This search looked for the biaxial strain in the (110) plane that brought the band gap of GeO2 (rutile) to 1.16 eV, with a tolerance of 0.03 eV, using SCAN in VASP. These calculations started from structures that had already been relaxed with PBE. The workflow allowed runs at 0, +0.75, +1.5 and +2.25 % and at no other settings.

The first run, at +0.75 %, gave 1.53 eV.

As the value exceeded the target and one run could not show the direction, a second run was made at 0 %. It returned 1.72 eV.

A straight line through the last two runs reached the target at about +2.21 %. The nearest setting available was +2.25 %, which gave 1.16 eV.

This met the tolerance, and no further runs were needed. In total, three runs were made.